### Searching films with (001) faces that contain oxygen for a given electron affinity

Target: an electron affinity of 3.3 eV, with a tolerance of 0.1 eV, from a pool of 11 films with (001) faces that contain oxygen. We calculate candidates one by one with LDA in CP2K. Before these calculations, the structures had been relaxed with PBE.

The table shows the band gap of every candidate, taken from earlier calculations.

| candidate | crystal structure | film | band gap (eV) |
|---|---|---|---|
| Mg2ZnO3(001) | Immm | 18.2 Å | 1.284 |
| PbSeO3(001) | P2_1/m | 12.8 Å | 3.107 |
| GaInO3(001) | C2/m | 17.9 Å | 0.353 |
| MgZnO2(001) | I4_1/amd | 4.3 Å | 1.096 |
| MgTiO3(001) | C2/m | 17.8 Å | 2.045 |
| Na2SO4(001) | Fddd | 6.2 Å | 4.338 |
| MgGeO3(001) | C2/m | 17.8 Å | 2.116 |
| Al2O3(001) | C2/m | 16.5 Å | 2.646 |
| NaVO3(001) | C2/c | 8.4 Å | 2.833 |
| ZrO2(001) | I4_1/amd | 10.8 Å | 2.963 |
| MgSiO3(001) | C2/m | 22.2 Å | 2.429 |

The choice follows a trend seen for films with (001) faces that contain oxygen. Earlier results show that a larger band gap mostly comes with a smaller electron affinity.

First up is MgTiO3(001), which gives 6.3 eV.

That is too high, so the next pick has a larger band gap: Na2SO4(001), at 4.338 eV. It gives 2.8 eV.

Too low. We move to a smaller band gap and take PbSeO3(001), with 3.107 eV, which gives 3.0 eV.

Below the target, so a smaller band gap is next: NaVO3(001) with 2.833 eV. Result: 3.9 eV.

Drawing a line through the last two points, the target sits near a band gap of 3.016 eV. ZrO2(001) comes closest with 2.963 eV and gives 3.3 eV.

That is close enough to 3.3 eV. This crystal is the answer, and the search took five runs.